Searching among crystals that contain beryllium for a target basal-plane thermal expansion coefficient at 300 K

We want a crystal with a basal-plane thermal expansion coefficient at 300 K of 16.04 ×10⁻⁶/K, within 0.40 ×10⁻⁶/K, from a list of 13 crystals that contain beryllium. Method: PBEsol, program: VASP 6.6.1, one candidate per run. Below is the formation energy per candidate, as found in earlier calculations.

| candidate | structure | formation energy (eV/atom) |
|---|---|---|
| ZnBeS2 | P-4m2 | -0.93 |
| LiBeSb | P4/nmm | -0.22 |
| BePd2 | I4/mmm | -0.52 |
| LiBeAs | P4/nmm | -0.49 |
| HfBeSi | P6_3/mmc | -0.70 |
| BeO | wurtzite | -2.85 |
| BeTe | wurtzite | -0.34 |
| ZnBeS2 | P3m1 | -0.90 |
| LiBeP | P4/nmm | -0.60 |
| BeS | wurtzite | -1.09 |
| ZnBeCdTe3 | P3m1 | -0.32 |
| K4BeP2 | R-3m | -0.36 |
| ZrBeSi | P6_3/mmc | -0.80 |

Among crystals that contain beryllium, a higher formation energy mostly goes with a larger basal-plane thermal expansion coefficient at 300 K in earlier results. We use that to guide the choice. First candidate: BeTe, with a basal-plane thermal expansion coefficient at 300 K of 7.41 ×10⁻⁶/K. Too low, so we chose LiBeSb, with a higher formation energy of -0.22 eV/atom. It gives 15.92 ×10⁻⁶/K. So this crystal is the one the search was after. Done after two runs.